Screening crystals of space group Imm2 that contain antimony for a chosen value of the bulk modulus

This section seeks, among 11 crystals of space group Imm2 that contain antimony, one whose bulk modulus is 130 GPa within 1 GPa. Each candidate is calculated in turn with PET-OMat-S in UPET 0.3.1. Values of the volume per atom, known from earlier calculations, are collected below for all candidates.

| candidate | volume per atom (Å³) |
|---|---|
| Ga3SbPN | 19.99 |
| In3SbAs2 | 31.84 |
| Ga3SbAsP | 24.77 |
| In2BSb3 | 29.43 |
| Al4W4Bi3Sb | 18.56 |
| AlGa2SbAs2 | 25.81 |
| Ga3SbAs2 | 25.78 |
| Eu2MnCrSb4 | 26.31 |
| AlGa2Sb3 | 30.09 |
| Al2InSbAs2 | 27.50 |
| Al3SbAs2 | 25.61 |

For crystals of space group Imm2 that contain antimony, earlier results indicate that a larger volume per atom usually comes with a lower bulk modulus. The search uses this as a guide.

A first calculation for Al2InSbAs2 yields 54 GPa. Since the value is too low, a crystal with a smaller volume per atom is chosen next. This is Al4W4Bi3Sb, with 18.56 Å³, and it gives 130 GPa. Here the tolerance is met, and this crystal is the one that was looked for.